The objective was a volume per atom of 12.58 Å³ (tolerance 0.01 Å³) for MgCo6Ge6 (P6/mmm), adjusted through the biaxial strain in the (10-10) plane. Runs were done in VASP with PBEsol. The available runs covered -0.5, 0, +0.5 and +1 %, and nothing in between or beyond.

The starting point was 0 %. The result was 12.66 Å³.

The last result was too high. The next setting, −0.5 %, was chosen on the side indicated by the fact that stretching a crystal usually gives it more volume. It gave 12.58 Å³.

That value lay within the tolerance, and the search was closed.